To identify the share of Ge replaced by Sn giving a density of 3.331 g/cm³ (tolerance 0.020 g/cm³) for Si3Ge (R3m), we performed PBEsol calculations in the unnamed code at several settings. Runs are available at 0, 33.3, 66.7 and 100 % and at no other settings.

We began at 66.7 %, which yields 3.482 g/cm³. The value is too high. A further run at 33.3 % was needed to determine the direction of the trend, and gives 3.331 g/cm³. This meets the target within the tolerance, and the search is therefore complete.